The aim is to find, among 10 point defects in crystals that contain aluminium, a crystal whose defect formation energy is 1.56 eV to within 0.20 eV. Candidates are calculated one after another using r2SCAN in VASP 6.6.1.

Values of the maximum shift of a host atom, known from earlier calculations, are listed for all candidates below.

```json
[
  {"candidate": "Ta3Al5", "crystal structure": "Pmmm", "defect": "Ta vacancy (next to 10 Al and 2 Ta), cell of 31 atoms", "max. shift of a host atom (Å)": 0.11},
  {"candidate": "Al4In2As3P3", "crystal structure": "Cm", "defect": "P-on-Al antisite (site 3 of 4), cell of 36 atoms", "max. shift of a host atom (Å)": 0.14},
  {"candidate": "GaAlP2", "crystal structure": "R3m", "defect": "Ga-on-Al antisite, cell of 28 atoms", "max. shift of a host atom (Å)": 0.01},
  {"candidate": "Al5AsP4", "crystal structure": "Imm2", "defect": "P-on-Al antisite (next to 2 As and 2 P), cell of 30 atoms", "max. shift of a host atom (Å)": 0.10},
  {"candidate": "AlGaIn2P4", "crystal structure": "R3m", "defect": "Ga-on-Al antisite, cell of 32 atoms", "max. shift of a host atom (Å)": 0.01},
  {"candidate": "Al3Ga2InN6", "crystal structure": "Cm", "defect": "N vacancy (site 1 of 6), cell of 23 atoms", "max. shift of a host atom (Å)": 0.10},
  {"candidate": "Al4SbP3", "crystal structure": "Cm", "defect": "Al vacancy (site 4 of 4), cell of 31 atoms", "max. shift of a host atom (Å)": 0.17},
  {"candidate": "Al2Ru", "crystal structure": "Fddd", "defect": "Li interstitial, cell of 25 atoms", "max. shift of a host atom (Å)": 0.33},
  {"candidate": "Al8SbAs7", "crystal structure": "Pm", "defect": "H interstitial, cell of 33 atoms", "max. shift of a host atom (Å)": 0.40},
  {"candidate": "Al8Cu3Ru", "crystal structure": "C222", "defect": "Ru-on-Cu antisite (site 1 of 3), cell of 36 atoms", "max. shift of a host atom (Å)": 0.05}
]
```

Previous calculations on point defects in crystals that contain aluminium show that a higher defect formation energy is mostly found together with a larger maximum shift of a host atom. The next candidate is chosen with this in mind. For the first candidate, the Ta vacancy in Ta3Al5, the defect formation energy comes out as 1.12 eV. Being too low, the last result points to a larger maximum shift of a host atom. The Al vacancy in Al4SbP3, with 0.17 Å, is calculated next and gives 4.88 eV. The last value being too high, the P-on-Al antisite in Al4In2As3P3 follows, with a smaller maximum shift of a host atom of 0.14 Å. It returns 3.23 eV. The search is concluded without success. On the evidence so far, and following the rule that directed the search, a maximum shift of a host atom between 0.11 Å and 0.14 Å would be required. No candidate yet untried lies in that interval. The result nearest to it was 1.12 eV, obtained for the Ta vacancy in Ta3Al5.